Target: a minimum direct gap of 2.0 eV (within 0.1 eV) among 16 crystals that contain germanium. Candidates are calculated one at a time with r2SCAN using the unnamed plane-wave code. Candidates listed with their known mean atomic mass:

<table>
<tr><th>candidate</th><th>structure</th><th>mean atomic mass (u)</th></tr>
<tr><td>GeTe</td><td>rock salt</td><td>100.1</td></tr>
<tr><td>Si4GeC5</td><td>I-4m2</td><td>24.5</td></tr>
<tr><td>Si2GeN4</td><td>Imma</td><td>26.4</td></tr>
<tr><td>ZrHfGe2O6</td><td>Pmm2</td><td>51.1</td></tr>
<tr><td>Si4Ge</td><td>C2/m</td><td>37.0</td></tr>
<tr><td>Cs4TiGeCl12</td><td>R-3m</td><td>59.9</td></tr>
<tr><td>SiGe5</td><td>P-3m1</td><td>65.2</td></tr>
<tr><td>Sr2CaGa3Ge3H3</td><td>R3</td><td>53.8</td></tr>
<tr><td>GeC</td><td>Iba2</td><td>42.3</td></tr>
<tr><td>Lu2GeTe</td><td>I-42d</td><td>137.5</td></tr>
<tr><td>Si11Ge</td><td>R3</td><td>31.8</td></tr>
<tr><td>GeSnO4</td><td>I4_1/a</td><td>42.6</td></tr>
<tr><td>GeSn4Te5</td><td>I4</td><td>118.5</td></tr>
<tr><td>Cu2GeTeS2</td><td>Imm2</td><td>65.2</td></tr>
<tr><td>SiGe3</td><td>P-6m2</td><td>61.5</td></tr>
<tr><td>In2Ge3O6</td><td>I4/mmm</td><td>49.4</td></tr>
</table>

In earlier results for crystals that contain germanium, those whose mean atomic mass is higher mostly have a smaller minimum direct gap. The selection follows this rule, restricted to crystals that contain germanium.

The search begins with Sr2CaGa3Ge3H3, whose minimum direct gap comes out at 1.1 eV. The result falls short of the target. Next is Si4GeC5, whose mean atomic mass is lower at 24.5 u, and it gives 1.9 eV. This crystal is the one that was looked for. No further candidates are checked.